### Tuning the volume per atom of HfSiC2 (P-4m2) by strain along [100] under uniaxial stress

At which strain along [100] under uniaxial stress does the volume per atom of HfSiC2 (P-4m2) reach 12.89 Å³, within 0.01 Å³? Calculations with PET-OMat-S+D3(BJ) in UPET 0.3.1 answer this. Runs are possible only at -3, -2, -1 and 0 %.

The search begins with a run at 0 %, which gives 12.96 Å³. The value so far is too high. We know that stretching a crystal usually gives it more volume. This points to -2 % as the next setting. It gives 12.81 Å³. The last two runs, joined by a straight line, hit the target near -0.9 %. The closest available setting is -1 %, which gives 12.89 Å³. This is close enough to the target of 12.89 Å³. The search is complete.

The table gives each run in the sequence in which it was done.

```
strain (%)  volume per atom (Å³)
0                          12.96
-2                         12.81
-1                         12.89
```